This example searches among 14 crystals of space group P1. The goal is a formation energy of −2.190 eV/atom, within 0.100 eV/atom. Each run calculates one candidate with PBE in the unnamed code.

We already know the volume per atom of every candidate from earlier calculations. The values are as follows.

| candidate | volume per atom (Å³) |
|---|---|
| NbVZnCdO7 | 14.57 |
| Al2In4As5P | 26.79 |
| Al3GaIn2N6 | 12.38 |
| Sc2GaInO6 | 12.49 |
| Fe4NiPd3Pt4 | 14.22 |
| Ti3WO8 | 10.10 |
| Al3Ga2CuO8 | 10.31 |
| GaAuGeTeSe3 | 27.51 |
| Zr3WO8 | 11.64 |
| Na3LiFe4Se8 | 26.07 |
| V3WO8 | 9.85 |
| Al4Ga4Si3GeO20 | 11.81 |
| Hf2Sn2TeSe2S5 | 26.37 |
| Zn4Si3GeN8 | 11.42 |

To choose, we look at earlier results for crystals of space group P1. There, a higher formation energy mostly goes with a larger volume per atom.

First we calculate Fe4NiPd3Pt4. This gives −0.131 eV/atom. Too high. We move to a smaller volume per atom and choose Ti3WO8 (10.10 Å³). This gives −2.658 eV/atom. Fit a straight line to the last two results. The target then lies at a volume per atom of roughly 10.86 Å³. So we take Al3Ga2CuO8, whose volume per atom is 10.31 Å³. It gives −2.179 eV/atom. The search ends here, since this crystal is the one we looked for.